### Screening crystals that contain hafnium by band gap

The task was to find, among 11 crystals that contain hafnium, one whose band gap was 1.7 eV within 0.1 eV. Candidates were calculated one at a time with r2SCAN+rVV10 in VASP 6.6.1. The geometries used here came from an earlier relaxation with PBE.

The mean atomic mass was already known for each candidate and is listed below.

```
candidate    structure  mean atomic mass (u)
HfNi2      cubic Laves                  98.6
ScHfRu2         P4/mmm                 106.4
HfSnSe4         P4/mmm                 102.2
HfTiO4           P-4m2                  48.4
Hf2GeN4             Pm                  69.4
SrHf2SnO6       P4/mmm                  65.9
HfSi2             Fddd                  78.2
Hf2GeO6           C222                  58.4
Hf4CN             Cmmm                 123.3
ZrHfPb2O6         P4mm                  78.0
Ba2HfTiO6         P4mm                  59.7
```

We relied on a trend seen earlier for crystals that contain hafnium, where those with a higher mean atomic mass mostly had a smaller band gap.

The band gap of HfSnSe4, the first candidate, was 0.0 eV.

This was too low, so the next candidate had a lower mean atomic mass: HfSi2, at 78.2 u. It gave 0.0 eV.

The value fell short of the target, so we moved to a lower mean atomic mass and took Hf2GeO6 (58.4 u), which gave 4.8 eV.

A linear estimate from the last two results gave a mean atomic mass of about 71.2 u. The closest remaining candidate was Hf2GeN4 (69.4 u), which gave 1.6 eV.

This was the crystal being looked for, and the search ended there.